Matching a wanted net spin moment per atom within crystals of space group P4/mmm

Among 10 crystals of space group P4/mmm, we seek one whose net spin moment per atom equals 0.44 μB within 0.03 μB, evaluating the candidates one after another with PBE in Quantum ESPRESSO 7.5. The candidates and their mean nearest-neighbour distances, known from earlier calculations, are listed below.

| candidate | mean nearest-neighbour distance (Å) |
|---|---|
| LaV2AgO6 | 2.0635 |
| Co3NiCu4 | 2.4757 |
| La2TiBiO6 | 2.2005 |
| CoMo3 | 2.6700 |
| MnFeNi6 | 2.4996 |
| Sr2TiRuO6 | 2.1212 |
| TaRuC2 | 2.1979 |
| TaCrC2 | 2.1704 |
| Fe2Ni5Pt3 | 2.5140 |
| La2FeCoO6 | 2.0730 |

Since earlier results for crystals of space group P4/mmm show a larger mean nearest-neighbour distance mostly accompanying a larger net spin moment per atom, the search among them relied on this tendency. We begin with TaCrC2, which gives 0.58 μB. The value exceeds the target, so the next candidate has a smaller mean nearest-neighbour distance. This is La2FeCoO6, with 2.0730 Å, and it gives 0.45 μB. This crystal therefore meets the target of 0.44 μB, which completes the search after two runs.